Calculations with PBEsol in VASP are used to find the biaxial strain in the (001) plane at which the band gap of SiGe5N8 (I-4) matches 2.40 eV, with a tolerance of 0.03 eV. Runs were possible at -2.4, -1.2, 0, +1.2 and +2.4 % only, and the discussion below is confined to these settings.

The first calculation, at −2.4 %, gives 2.49 eV. An extreme setting was chosen for the first run, and the result exceeds the target. Consequently the search is confined to one side of the range. The next run, at 0 %, returns 2.25 eV.

From the last two runs, a linear estimate gives about −1.5 %. Of the available settings, −1.2 % lies closest, and it yields 2.38 eV. This meets the target: at −1.2 %, the value is 2.38 eV, after three runs in total.